# Finding the biaxial strain in the (001) plane that gives MnCrP2S6 (C2) a target mean nearest-neighbour distance

We search for the biaxial strain in the (001) plane that sets the mean nearest-neighbour distance of MnCrP2S6 (C2) to 2.1594 Å within 0.0006 Å. Each run uses rev-vdW-DF2 in VASP. Calculations are available only at 0, +0.5, +1 and +1.5 %.

At 0 %, the first calculation yields 2.1512 Å. The result to date is too low. The next step follows from the fact that stretching a crystal usually moves its atoms apart. Setting +0.5 % gives 2.1551 Å.

A straight line through the last two runs reaches the target near +1.05 %. The nearest available setting is +1 %. It gives 2.1593 Å. The target, 2.1594 Å, is thus met within the tolerance. In total the search took three runs.